**Matching a chosen minimum direct gap within a set of crystals of four elements**

The question here is which of 10 crystals of four elements has a minimum direct gap of 1.71 eV, within 0.20 eV. We calculate the minimum direct gap one candidate at a time, with r2SCAN in VASP 6.6.1.

Earlier calculations give the volume per atom of all candidates, collected in the following table.

```
candidate,structure,volume per atom (Å³)
Li2AlGaO4,C2/m,8.4
BaCaZr2O6,Fm-3m,14.4
Zn3TeSeS,Imm2,23.4
ScAlCdTe4,I-4,35.0
Ba2CaWO6,I4/m,14.9
MgZnHgTe3,Cm,32.5
Al3B2As3P2,R3m,18.2
K2NaRhF6,Fm-3m,14.4
NaHSO4,P2_1/c,11.6
ScAl2InS6,Cm,20.9
```

In earlier results for crystals of four elements, the minimum direct gap was mostly smaller where the volume per atom was larger. We use that to pick the next candidate. For MgZnHgTe3, the first candidate, we get 1.25 eV. Below target. Going to a smaller volume per atom, we calculate Zn3TeSeS (23.4 Å³) and get 1.61 eV. Since the value is within the tolerance, this is the crystal the search was meant to find.